## Control of volume per atom in ZnTe (zinc blende) by share of Te replaced by S

At which share of Te replaced by S does the volume per atom of ZnTe (zinc blende) come to 19.373 Å³, within 0.400 Å³? This question is addressed by PET-MAD-S 1.6 calculations performed with UPET 0.3.1. The search is restricted to the discrete settings 0, 25, 50, 75 and 100 %.

At 50 %, the first run returns 23.836 Å³. With the result too high and only one point available, the trend cannot be inferred, so we also calculate at 0 %, obtaining 28.522 Å³. A straight line through the last two runs reaches the target at approximately 98 %. The nearest available setting, 100 %, gives 19.578 Å³. Agreement with 19.373 Å³ is thus achieved within the tolerance, concluding the search after three runs.

The runs described above are listed below in the order in which they were carried out.

```
share replaced (%),volume per atom (Å³)
50,23.836
0,28.522
100,19.578
```